At which biaxial strain in the (001) plane does the mean nearest-neighbour distance of GaAlN2 (Cm) reach 1.904 Å, within 0.001 Å? I ran SevenNet-l3i5+D3(BJ) calculations in SevenNet to find out. For this check, the available settings are -2, -1, 0, +1 and +2 %, so the answer has to come from one of those.

First run at 0 %: 1.908 Å.

Stretching a crystal usually moves its atoms apart. Given that the value is too high, −1 % is the sensible next setting, and it gives 1.901 Å.

Neither −1 % nor 0 % gets within the tolerance, although the target of 1.904 Å lies between their results and the two settings are neighbours. Closest result: 1.901 Å, from −1 %. By linear interpolation the target corresponds to about −0.6 %.